The target is a c-axis product of resistivity and mean free path of 12.69 ×10⁻¹⁶ Ω m² for YNi2B2C (I4/mmm), with a tolerance of 0.02 ×10⁻¹⁶ Ω m². The setting varied is the pressure. Each run uses PBE in VASP 6.6.1. Only the settings 0, 3, 6 and 9 GPa were available for the runs.

We begin at 3 GPa. The result is 12.56 ×10⁻¹⁶ Ω m². The value is too low. A single run cannot show the trend, so we also run at 6 GPa. That gives 12.70 ×10⁻¹⁶ Ω m². This value meets the target of 12.69 ×10⁻¹⁶ Ω m² within the tolerance. The search is complete.